We want to find the thickness of a film with (0001) faces at which SiO2 (P3_121) has a band gap of 5.662 eV, give or take 0.010 eV. To get there, we run HSE06@PBE in GPAW 26.7.0. The geometries come from an earlier relaxation with PBEsol. Keep in mind that the choices are 5.5, 7.3, 9.1 and 10.9 Å. We can't do a run at any other setting.

Our first run is at 7.3 Å, and it comes out at 5.524 eV. The value is below the target, but one run doesn't tell us which way to move. At 9.1 Å we get 5.625 eV. The last step helped but fell short. Going on to 10.9 Å, we get 5.663 eV. That lands inside the tolerance around the target of 5.662 eV, so we stop.